### Selecting films that contain antimony by their surface energy

We looked for a surface energy of 0.879 J/m², within 0.006 J/m², among 11 films that contain antimony. One candidate at a time was calculated with PET-OMAD-S+D3(BJ) in UPET 0.3.1.

The mean nearest-neighbour distance of each candidate is known from earlier calculations and is listed below.

| candidate | crystal structure | film | mean nearest-neighbour distance (Å) |
|---|---|---|---|
| GaInSbAs(11-20) | P3m1 | 6.4 Å | 2.52 |
| Ga4InSb5(11-20) | R3m | 6.6 Å | 2.64 |
| Ga2BSbAs2(11-20) | P3m1 | 3.9 Å | 2.24 |
| GaAlSb2(11-20) | R3m | 10.9 Å | 2.62 |
| Sb4Te3Se3(010) | C2/m | 6.2 Å | 2.75 |
| Al2SbP(11-20) | R3m | 14.4 Å | 2.41 |
| AlGa4Sb5(11-20) | R3m | 8.7 Å | 2.62 |
| CdSb(010) | Pbca | 12.2 Å | 2.75 |
| Al4SbAsP2(010) | Cm | 6.1 Å | 2.39 |
| AlSb(110) | zinc blende | 15.2 Å | 2.63 |
| In3SbAsP(100) | Imm2 | 8.9 Å | 2.60 |

For films that contain antimony, earlier results indicate that the surface energy is mostly lower where the mean nearest-neighbour distance is larger. The choice of candidates follows this trend.

1. The first candidate was AlGa4Sb5(11-20), with a surface energy of 0.795 J/m².
2. The value was too low. The next candidate, GaInSbAs(11-20), has a smaller mean nearest-neighbour distance of 2.52 Å, and it gave 0.731 J/m².
3. The result for GaInSbAs(11-20) moved away from the target, against the rule of thumb. So the mean nearest-neighbour distance is not all that counts. With the result below the target, we turned to Ga2BSbAs2(11-20), whose mean nearest-neighbour distance of 2.24 Å is smaller. It yielded 0.881 J/m².

It is therefore the crystal that was looked for. The search required three runs.